Using PBE in GPAW, we look for the biaxial strain in the (11-20) plane that brings the mean nearest-neighbour distance of SrMoGeO6 (P312) to 1.990 Å, allowing a tolerance of 0.001 Å. It should be kept in mind that the calculations were restricted to -2.25, -1.5, -0.75 and 0 %.

The first run, at 0 %, gives 1.996 Å. The current value is too high, and the physics offers a clear guide here: stretching a crystal usually moves its atoms apart. Following this, the search turns to −1.5 %, where the value is 1.982 Å. From a linear estimate based on the last two runs, the target should lie near −0.64 %. A run at the nearest available setting, −0.75 %, gives 1.990 Å. That result is close enough to the target, so no further runs are needed. In total the search took three runs.